This search looks for the thickness of a film with (11-20) faces at which the surface energy of FePd (R-3m) comes to 1.470 J/m², within 0.007 J/m². Each run uses SevenNet-l3i5 in SevenNet. Only the values 5.3, 6.7, 8 and 9.3 Å can be sampled in the calculations.

The first run, at 5.3 Å, gives 1.586 J/m². Run one used the outermost setting, and the value came out too high. The remaining settings are all on one side. The search moved to 6.7 Å. This run gave 1.554 J/m². The last step went the right way but not far enough. The next run is at 8 Å, further on, and gives 1.472 J/m². This meets the target of 1.470 J/m² within the tolerance. The search ends.